The question was which of 12 crystals of space group I-4 has a band gap of 2.18 eV, within 0.10 eV. We calculated the band gap for one candidate at a time with LDA in ABINIT.

From earlier calculations we had the following values of formation energy for the candidates.

| candidate | formation energy (eV/atom) |
|---|---|
| Ga2CdS4 | -0.78 |
| AlInCu2Te4 | -0.25 |
| AlGaCdS4 | -0.93 |
| SrMo2PbO8 | -2.47 |
| Al2CdS4 | -1.07 |
| ZnIn2Te4 | -0.32 |
| ZnGaInTe4 | -0.32 |
| Ba2WMoO8 | -2.89 |
| CaMo2PbO8 | -2.46 |
| ZnAl2Se4 | -0.81 |
| Zr2SiGeO8 | -3.24 |
| ZnIn2Se4 | -0.55 |

Earlier results for crystals of space group I-4 showed that those with a higher formation energy mostly have a smaller band gap. This guided the choice of candidates.

The first candidate was Ba2WMoO8, and its band gap came out as 4.13 eV.

Too high. The next candidate, Al2CdS4, had a higher formation energy of -1.07 eV/atom and came out at 2.90 eV.

Since the result was too high, we chose ZnIn2Te4, with a higher formation energy (-0.32 eV/atom). Its result was 0.82 eV.

A linear estimate gave about -0.81 eV/atom for the formation energy. The closest candidate left was ZnAl2Se4, with -0.81 eV/atom, and it came out at 2.21 eV.

This crystal met 2.18 eV, which ended the search after four runs.